**Screening films that contain oxygen for a target electron affinity**

We search 16 films that contain oxygen for one with an electron affinity of 2.69 eV within 0.10 eV, calculating electron affinity with PBE in CP2K for one candidate at a time.

Earlier calculations give the mean nearest-neighbour distance of each candidate:

| candidate | crystal structure | film | mean nearest-neighbour distance (Å) |
|---|---|---|---|
| BiVO4(001) | I4_1/a | 11.8 Å | 1.84 |
| CaHfTeO2(100) | I4mm | 3.8 Å | 2.21 |
| HfO2(101) | P4_2/nmc | 11.9 Å | 2.04 |
| LuYO3(11-20) | P3m1 | 5.4 Å | 2.13 |
| TaSi2BiO8(100) | I-4m2 | 6.9 Å | 1.73 |
| HfTiO4(100) | I-4m2 | 5.8 Å | 1.90 |
| ZrHfO4(001) | – | 7 Å, O at the surface | 2.01 |
| Nb2O5(010) | Pmmn | 6.4 Å | 1.87 |
| LaCuO2(11-20) | R-3m | 7.7 Å | 1.95 |
| YTaO4(010) | P2_1/c | 7.4 Å | 1.96 |
| TiO2(100) | P4_2/mnm | 7.0 Å | 1.88 |
| CaMoO4(001) | I4_1/a | 11.6 Å | 1.90 |
| Ag4WO4(110) | I4/mmm | 9.9 Å | 2.09 |
| Ba2PbO4(001) | I4/mmm | 6.7 Å | 2.41 |
| CaTiTeO2(11-20) | P3m1 | 5.5 Å | 2.12 |
| Sr2ZnWO6(010) | P2_1/c | 5.6 Å | 1.95 |

Candidates are ordered using a trend found earlier for films that contain oxygen, in which a larger mean nearest-neighbour distance mostly goes with a smaller electron affinity.

Initial candidate: HfTiO4(100), with 4.23 eV.

The next candidate, CaTiTeO2(11-20), has a larger mean nearest-neighbour distance of 2.12 Å, chosen because the last result was too high. Its result is 3.10 eV.

Assuming a straight line through the last two results, the target lies at a mean nearest-neighbour distance of about 2.20 Å. CaHfTeO2(100) (2.21 Å) is closest and yields 2.72 eV.

This is the crystal that was sought, and the search ends.